Finding the number of layers at which AuBr (P4_2/ncm) has the desired minimum direct gap

To find the number of layers at which AuBr (P4_2/ncm) has a minimum direct gap of 1.937 eV (within 0.020 eV), I ran PBE+D3(BJ) calculations in VASP 6.6.1. We can run the calculations at 1, 2, 3 and 4 layers and at no other setting.

Starting at 3 layers, the result is 1.608 eV. Too low, and one result says nothing about the direction. The next run, at 2 layers, gives 1.698 eV. The direction was right, but the step was too small. Going further to 1 layer gives 1.949 eV. That is within the tolerance, so the search stops here.